Which share of Mn replaced by Re gives Mn2Al (I4/mmm) the wanted lattice parameter b

This section looks for the share of Mn replaced by Re at which the lattice parameter b of Mn2Al (I4/mmm) is 4.0700 Å, within 0.0100 Å. All runs use MACE-MPA-0 in MACE 0.3.16. The accessible settings are limited to 0, 25, 50, 75 and 100 %, and no intermediate values can be run.

The search starts at 50 %, which gives 4.1084 Å. Since the value is too high and a single run gives no direction, a second run follows at 100 %, giving 4.2081 Å. Next, a linear estimate through the last two runs gives about 31 %, so the run is made at 25 %, the nearest available. It gives 4.0722 Å. This meets the target of 4.0700 Å within the tolerance, and no further runs are needed after three runs.